Among 12 crystals of three elements, I look for one with a mean nearest-neighbour distance of 1.9788 Å, within 0.0300 Å, calculating one candidate at a time with r2SCAN+D3(BJ) in the unnamed code.

Each candidate's mean atomic mass, already known beforehand, is in the table below.

```json
[
  {"candidate": "Ti3NbSi4", "structure": "Pmmm", "mean atomic mass (u)": 44},
  {"candidate": "CdSnP2", "structure": "I-42d", "mean atomic mass (u)": 73},
  {"candidate": "Lu2Zr2O7", "structure": "Fd-3m", "mean atomic mass (u)": 59},
  {"candidate": "Ta2Al5Cu", "structure": "P4/mmm", "mean atomic mass (u)": 70},
  {"candidate": "Ti3SnO8", "structure": "Immm", "mean atomic mass (u)": 33},
  {"candidate": "SrTiO3", "structure": "cubic perovskite", "mean atomic mass (u)": 37},
  {"candidate": "ZnCd3Te4", "structure": "P-43m", "mean atomic mass (u)": 114},
  {"candidate": "ScAlTe3", "structure": "P3m1", "mean atomic mass (u)": 91},
  {"candidate": "Mg2SnS3", "structure": "P-3m1", "mean atomic mass (u)": 44},
  {"candidate": "Bi2Se2S", "structure": "R-3m", "mean atomic mass (u)": 122},
  {"candidate": "Zr2Se3S", "structure": "P-3m1", "mean atomic mass (u)": 75},
  {"candidate": "AsP3Te6", "structure": "Cm", "mean atomic mass (u)": 93}
]
```

I let earlier results for crystals of three elements guide the choice. In those, the mean nearest-neighbour distance is mostly larger where the mean atomic mass is higher. First comes AsP3Te6. Its mean nearest-neighbour distance is 2.6293 Å. That is too high, so I take a crystal with a lower mean atomic mass next: Ti3SnO8, whose mean atomic mass is 33 u. It gives 1.9581 Å. It falls within the tolerance, so this crystal is the one, found after two runs.